This memo tracks a search on GaInAsP (Pmm2). The pressure is varied until the lattice parameter b is 4.10 Å within 0.01 Å. All runs use PET-OMat-S in UPET. The run grid is fixed at 0, 0.5, 1 and 2 GPa. Points between these settings cannot be run.

We begin at 0 GPa and get 4.14 Å. It is known that pressure usually shortens the lattice parameters. The value is too high, so 1 GPa is the next setting. It gives 4.12 Å. A linear estimate puts the target near 2.00 GPa. The run at 2 GPa, the nearest available, gives 4.10 Å. The target was 4.10 Å. This result is within the tolerance, so the search stops.